A search among crystals that contain nitrogen for a given effective electron mass

The following question is considered: which of 15 crystals that contain nitrogen has an effective electron mass of 0.34 mₑ, within 0.01 mₑ? The effective electron mass is obtained with GLLB-SC in GPAW, one candidate after another. The structures used here had previously been relaxed with LDA.

Earlier calculations provide the band gap for every candidate. These values are collected in the following table.

\begin{tabular}{lrr}
\hline
candidate & structure & band gap (eV) \\
\hline
Ga3AlN4 & P3m1 & 4.0 \\
HfSi5N8 & I-4 & 5.9 \\
Zn2SiGeN4 & Pc & 4.5 \\
ScN & P6\_3/mmc & 1.8 \\
Ge2SiN4 & P2\_1/m & 4.9 \\
GaN & wurtzite & 3.4 \\
Si3Ge3N8 & C2 & 5.0 \\
ScAl5N6 & R3 & 6.4 \\
InAlN2 & Pmc2\_1 & 2.7 \\
Si2N2O & Cmc2\_1 & 8.2 \\
GaInN2 & Pmc2\_1 & 1.5 \\
SnH5CI2BrN2 & Pm & 0.9 \\
Zn4Si3GeN8 & P1 & 5.0 \\
Zn4SiGe3N8 & P1 & 3.8 \\
ZrSi5N8 & I-4 & 5.8 \\
\hline
\end{tabular}

The selection makes use of the observation, from earlier results for crystals that contain nitrogen, that a larger band gap is mostly accompanied by a larger effective electron mass.

1. As the first candidate, GaInN2 is taken. Its effective electron mass comes out as 0.12 mₑ.
2. Since the value falls short of the target, a candidate with a larger band gap is chosen, namely ZrSi5N8 (5.8 eV). The calculation yields 0.47 mₑ.
3. A linear estimate from the last two results puts the target at a band gap of about 4.2 eV. The closest remaining candidate is Ga3AlN4 (4.0 eV), for which 0.24 mₑ is obtained.
4. From a straight line through the two most recent results, a band gap of about 4.8 eV is expected to meet the target. The next candidate is Ge2SiN4, whose band gap of 4.9 eV comes closest, and the result is 0.34 mₑ.

This crystal meets the target of 0.34 mₑ within the tolerance and is thus the one that was sought. The search required four runs.